# What biaxial strain in the (100) plane gives AlGaIn2As4 (Pmm2) the wanted density

Target for AlGaIn2As4 (Pmm2): a density of 5.197 g/cm³, within 0.010 g/cm³. I vary the biaxial strain in the (100) plane and calculate each setting with PBEsol in GPAW. The settings available to me are -2.4, -1.6, -0.8 and 0 %, and no others.

The first setting I try is 0 %. Result: 5.119 g/cm³. Stretching a crystal usually lowers its density. With the current value too low, that points me to -1.6 %, and the run there gives 5.226 g/cm³. Taking the last two points as a straight line puts the target at roughly -1.17 %, so I go to -0.8 %, the nearest setting. It gives 5.173 g/cm³. I end the search without a match. 5.197 g/cm³ lies between the results for -1.6 % and -0.8 %, which are neighbours, yet both miss by more than the tolerance. -0.8 % comes nearest with 5.173 g/cm³. Interpolating linearly between them, I would expect 5.197 g/cm³ at about -1.16 %.